### A target shear modulus in crystals of space group Amm2 that contain silver

Here's the question. We have 14 crystals of space group Amm2 that contain silver. Which one has a shear modulus of 27.91 GPa, within 2.00 GPa? We calculate the shear modulus with PET-OMAD-S in UPET, one candidate at a time.

Here is what earlier calculations give for the mean nearest-neighbour distance of each candidate.

```json
[
  {"candidate": "Cu3AgPt2", "mean nearest-neighbour distance (Å)": 2.6137},
  {"candidate": "Y3Mg3Ag2Hg", "mean nearest-neighbour distance (Å)": 2.8929},
  {"candidate": "AgAu2Pt3", "mean nearest-neighbour distance (Å)": 2.7622},
  {"candidate": "Ca2AgSn", "mean nearest-neighbour distance (Å)": 3.0611},
  {"candidate": "Y3Mg3CuAg2", "mean nearest-neighbour distance (Å)": 2.8280},
  {"candidate": "LuMgAgB6", "mean nearest-neighbour distance (Å)": 2.0155},
  {"candidate": "K4Ag2AsP", "mean nearest-neighbour distance (Å)": 2.8982},
  {"candidate": "NaAgCl2", "mean nearest-neighbour distance (Å)": 2.6218},
  {"candidate": "Zn3Ag5", "mean nearest-neighbour distance (Å)": 2.7678},
  {"candidate": "ZnAl4Ag2Pd", "mean nearest-neighbour distance (Å)": 2.6327},
  {"candidate": "Ag7Au2Sn3", "mean nearest-neighbour distance (Å)": 2.8724},
  {"candidate": "Ca2AgGe", "mean nearest-neighbour distance (Å)": 2.9047},
  {"candidate": "La2Al4Cu3Ag3", "mean nearest-neighbour distance (Å)": 2.6816},
  {"candidate": "CsRbAg4I6", "mean nearest-neighbour distance (Å)": 2.9744}
]
```

Here is a useful trend. Among crystals of space group Amm2 that contain silver, when the mean nearest-neighbour distance is larger, the shear modulus is mostly lower. Earlier results show this. We follow it. We start with AgAu2Pt3. Its shear modulus comes out at 50.95 GPa. The value is too high, so we move to a larger mean nearest-neighbour distance. We take Ca2AgSn (3.0611 Å) and get 19.76 GPa. From the last two points, a straight line gives a mean nearest-neighbour distance of roughly 2.9830 Å. CsRbAg4I6 is closest among the rest, at 2.9744 Å. We get 5.02 GPa. With CsRbAg4I6 we drifted away from the target. So there's more to it than the mean nearest-neighbour distance. Let's continue. Since the value falls short of the target, Zn3Ag5 follows, with a smaller mean nearest-neighbour distance (2.7678 Å) and a result of 28.90 GPa. That matches 27.91 GPa. This is the one. It took four runs.